Here the biaxial strain in the (0001) plane is varied until the minimum direct gap of WMoSe4 (P-6m2) comes to 1.26 eV, allowing 0.01 eV either way. Each run is an LDA calculation in FLEUR MaX-R8.1. All structures used here come from an earlier relaxation with PBE+D3(BJ). Of all the settings one might want, only -0.75, 0, +0.75 and +1.5 % can actually be computed.

The first calculation is at 0 % and yields 1.34 eV. Since the result is too high and a single run cannot tell the direction, I checked +0.75 % as well. The result there is 1.26 eV. So +0.75 % does the job, giving 1.26 eV. That took two runs altogether.